### Uniaxial stress of BaNaTiBiO6 (F-43m) as a function of strain along [001] under uniaxial stress

Target: a uniaxial stress of -2.806 GPa for BaNaTiBiO6 (F-43m), within 0.500 GPa. Variable: strain along [001] under uniaxial stress. Method: PBEsol in CP2K. Only the following settings are available: -2, -1, +1 and +2 %.

A first calculation at +2 % yields 4.452 GPa.

Because more stretching needs more tensile stress and the current value is too high, the next setting to try is +1 %. This yields 2.355 GPa.

Draw a straight line through the last two results. It meets the target at roughly -1.5 %. Next run: -1 %, giving -2.623 GPa.

The tolerance is met. The search stops here.